At which thickness of a film with (10-10) faces does the surface energy of ZrHf (R-3m) come to 1.60 J/m²? The tolerance is 0.01 J/m². Runs are done with PET-OMAD-S in UPET. The available settings are 3.6, 4.5, 5.4 and 6.3 Å. No others can be run.

Starting point: 5.4 Å. Result: 1.63 J/m². This is too high. One run does not show which way to go, so a second run is made at 6.3 Å. It gives 1.71 J/m². Wrong direction. Next: 4.5 Å, on the opposite side. Result: 1.60 J/m². This is within the tolerance. The search ends here.

Here are the runs, in the order in which they were done.

\begin{tabular}{lr}
\hline
thickness (Å) & surface energy (J/m²) \\
\hline
5.4 & 1.63 \\
6.3 & 1.71 \\
4.5 & 1.60 \\
\hline
\end{tabular}